Here is the search for a band gap of 1.361 eV, within 0.200 eV, among 12 crystals of space group R3m. Each candidate was calculated in turn with mBJ in VASP 6.6.1. These calculations start from structures that had already been relaxed with PBEsol. The mean atomic mass was already known for every candidate, as listed below.

```
candidate   mean atomic mass (u)
Ga2Cd3O6                      52
CaTiO3                        27
MgGeSeS                       52
Al4AsP3                       34
Sc4ZnCdO8                     35
HgPbSeS                      130
Mg3AlGaO6                     24
B2SbP                         44
Al8Sb4As3P                    60
ScAlMgO4                      23
SbAs                          98
K2TaNbO6                      45
```

For crystals of space group R3m, previous results suggest that the mean atomic mass and the band gap mostly move in opposite directions. Candidates with a higher mean atomic mass should therefore have a smaller band gap, and I chose on that basis.

I started with CaTiO3, which gave 3.293 eV. To bring the value down, I chose Al8Sb4As3P, with a higher mean atomic mass of 60 u, and it gave 1.102 eV. With the result too low, MgGeSeS came next because of its lower mean atomic mass (52 u). It gave 1.333 eV. This one fits, and the search ended after three runs.